The aim is the share of Cl replaced by Br that brings the band gap of In4N3Cl3 (Cm) to 0.257 eV, within 0.006 eV. Calculations with SCAN in VASP answer this. Before the calculations, each structure was relaxed with PBEsol. Computations were restricted to 0, 33.3, 66.7 and 100 %.

At 100 %, the first run yields 0.203 eV. The first run, at the limit of the available settings, gave too low a value. Only the settings on one side are left, and 33.3 % is tried next: 0.271 eV. The target lies between the results at 33.3 % and 100 %, so the next run is at 66.7 %, between them. It gives 0.239 eV. Between the neighbouring settings 33.3 % and 66.7 % the result passes the target of 0.257 eV, yet neither run is within tolerance. The nearest result is 0.271 eV, from 33.3 %. Interpolating linearly gives about 48 % for the target.